Exercise: which of 15 crystals of space group Cm has a Debye temperature of 374.33 K, within 20.00 K? The Debye temperature is calculated with PBEsol in the unnamed plane-wave code, one candidate at a time.

The table lists the mean nearest-neighbour distance for each candidate. These values come from earlier calculations.

| candidate | mean nearest-neighbour distance (Å) |
|---|---|
| V2Mo2Si7Ge | 2.56 |
| ZnGaAgSe3 | 2.44 |
| Y2ScAlN4 | 2.14 |
| ZnCd2HgTe4 | 2.71 |
| ZnCdTe2 | 2.67 |
| Zr4Si7Ge | 2.58 |
| Mg2Cd2SeS3 | 2.48 |
| Ga3InN4 | 1.97 |
| NbAl2SbO8 | 1.86 |
| LuY3O6 | 2.23 |
| GaIn3P4 | 2.45 |
| BeCu2SiSeS3 | 2.18 |
| Ga6SbAsP4 | 2.38 |
| ZnHg3Se4 | 2.55 |
| Ge3TeSeS | 2.61 |

Earlier results for crystals of space group Cm show that those with a larger mean nearest-neighbour distance mostly have a lower Debye temperature. We use this to choose the next candidate.

1. We start with Ga3InN4. The result is 529.74 K.
2. We are too high. A crystal with a larger mean nearest-neighbour distance should help. BeCu2SiSeS3 has 2.18 Å and gives 406.59 K.
3. A linear estimate from the last two results gives a mean nearest-neighbour distance of about 2.24 Å. Among the crystals left, LuY3O6 is nearest, at 2.23 Å. There we get 379.67 K.

The search ends here, since this crystal is the one we looked for.